To find out at which strain along [0001] under uniaxial stress the band gap of BaTiO3 (R3m) equals 2.34 eV within 0.01 eV, a series of PBEsol runs was made in VASP 6.6.1. The available runs cover -1.6, -0.8, 0, +0.8 and +1.6 %, and nothing in between or beyond.

The first run, at 0 %, gives 2.28 eV. This is too low. A single run can't tell us which way to move, so the next run is at +1.6 %, giving 2.40 eV. A straight line through the last two runs reaches the target at about +0.80 %. The nearest available setting is +0.8 %, which gives 2.34 eV. That counts as a match for the target, and the search ends here after three runs.